**Screening films with (010) faces by electron affinity: a guide for beginners**

The task is to pick out, from 14 films with (010) faces, one that has an electron affinity of 3.78 eV within 0.06 eV. We calculate the electron affinity for a single candidate at a time with PBE0@PBE, run in GPAW. The geometry of each crystal was taken from a previous relaxation, which used PBE as its method.

Before we start, it helps to look at what earlier calculations tell us. The following table gives the band gap for each candidate.

```
candidate,crystal structure,film,band gap (eV)
SrMgF4(010),Cmc2_1,7.4 Å,9.21
Al3BP4(010),Cm,5.6 Å,2.14
Cd4SeS3(010),Cm,6.4 Å,3.48
Na2Bi2TeS3(010),Cm,8.3 Å,2.94
Ta2O5(010),Cmmm,19.7 Å,3.46
Zn2CdSe3(010),Imm2,18.7 Å,2.69
Si2P2O(010),Cmc2_1,12.7 Å,2.47
Al2AsP(010),Cm,17.9 Å,2.38
GaAlN2(010),Cm,7.9 Å,4.08
AlGa2InP4(010),Cm,9.9 Å,2.41
Ge2SnN4(010),P2_1/m,8.1 Å,1.82
TaAlO4(010),Pbcn,11.4 Å,6.00
Li3Zn2SbO6(010),C2/m,13.7 Å,4.80
Ga2Se3(010),–,"12 Å, Se at the surface",2.85
```

For films with (010) faces, earlier results suggest that a larger band gap usually goes together with a smaller electron affinity. This gives us a useful hint about which candidate to try next.

The first candidate is TaAlO4(010), and the calculation gives an electron affinity of 2.66 eV. That falls short of the target, so we move to a smaller band gap and calculate Cd4SeS3(010) (3.48 eV). The result is 3.54 eV. From a linear estimate based on the last two results, the target lies at a band gap of about 2.79 eV. Among those left, Ga2Se3(010) is nearest (2.85 eV) and gives 3.58 eV. Since the result is too low, the next candidate should have a smaller band gap. AlGa2InP4(010), at 2.41 eV, gives 3.77 eV. That is close enough to 3.78 eV, which makes this crystal the one we wanted. We needed four runs to find it.